# The lattice parameter a of TaSiSnC (P3m1) as a function of the pressure

At which pressure does the lattice parameter a of TaSiSnC (P3m1) come to 3.093 Å, within 0.008 Å? This question is answered here with CHGNet 0.3.0 calculations in the chgnet package. Only the settings 0, 5, 10, 15 and 20 GPa were available for the runs.

The search begins at 0 GPa, where the result is 3.217 Å. Physics gives a clear hint here: pressure usually shortens the lattice parameters. With the value too high, the next setting to try was 5 GPa, and it produced 3.179 Å.

The last two runs give a straight line that meets the target at roughly 16.3 GPa, and the run at the closest available setting, 15 GPa, gives 3.097 Å. That is within the tolerance, so this run concluded the search.